# Dependence of the Fermi velocity of WN (WC type) on shear strain between [0001] and [1-100]

This section determines the shear strain between [0001] and [1-100] at which the Fermi velocity of WN (WC type) reaches 8.0 ×10⁵ m/s, within 0.1 ×10⁵ m/s. The question is answered by calculations with HSE06 in the unnamed plane-wave code. The set of permitted settings comprises 0, +2.25, +4.5 and +6.75 % and nothing beyond these.

At 0 %, the first run produces a value of 8.4 ×10⁵ m/s. At the limit of the range the value obtained was higher than required. The search therefore moves inward to +2.25 %, for which the calculation gives 8.2 ×10⁵ m/s. A linear estimate based on the last two results places the target near +4.5 %. The run is therefore made at +4.5 %, the closest available setting, and yields 7.9 ×10⁵ m/s. The target is thereby reached within the tolerance, and the search closes after three runs.